Matching a required minimum direct gap across crystals of space group I-42d

Which of the 10 crystals of space group I-42d has a minimum direct gap of 0.84 eV, within 0.10 eV? To answer this, candidates were calculated one after another with mBJ in VASP. All calculations were carried out on structures relaxed beforehand with PBE.

The mean atomic mass of every candidate is known in advance and is given in the following table.

| candidate | mean atomic mass (u) |
|---|---|
| GaCuTe2 | 97.1 |
| TiSi2N4 | 22.9 |
| LiAgF2 | 38.2 |
| SiSe2 | 62.0 |
| InCuSe2 | 84.1 |
| HfSi2N4 | 41.5 |
| SiO2 | 20.0 |
| MgSiP2 | 28.6 |
| GaCuSe2 | 72.8 |
| ZrSi2N4 | 29.1 |

Earlier data for crystals of space group I-42d suggest that the mean atomic mass and the minimum direct gap vary in opposite directions: where the mean atomic mass is higher, the minimum direct gap is mostly smaller. The choice of candidates followed this pattern.

1. The initial candidate was TiSi2N4, whose minimum direct gap came out at 2.66 eV.
2. Since the value was too high, HfSi2N4 was calculated next, its mean atomic mass of 41.5 u being higher. The result was 4.14 eV.
3. Contrary to the rule of thumb, the value for HfSi2N4 lies further from the target, so the mean atomic mass is not all that matters. The search was continued. Since the value was too high, InCuSe2 was calculated next, its mean atomic mass of 84.1 u being higher. The result was 0.30 eV.
4. A linear estimate based on the two latest results puts the target near a mean atomic mass of 78.1 u. The nearest remaining candidate is GaCuSe2, with 72.8 u, which yielded 0.83 eV.

As the value lies within the tolerance, this is the crystal sought, found after four runs.